The question is at which strain along [001] under uniaxial stress the minimum direct gap of SiGeO4 (Cmmm) reaches 5.26 eV, within 0.03 eV. I answered it with G0W0@PBE calculations in VASP 6.6.1. These runs start from structures that had already been relaxed with PBEsol. Calculations can only be done at -2.4, -1.2, 0, +1.2 and +2.4 %.

At 0 %, the first calculation gives 5.55 eV. The value is above the target. With a single point the direction is unknown, so I tried -2.4 % next, which gives 5.87 eV. A linear estimate from the last two points puts the target near +2.2 %. The closest setting that can be run is +2.4 %, and it gives 5.24 eV. That is within the tolerance, so the search stops here.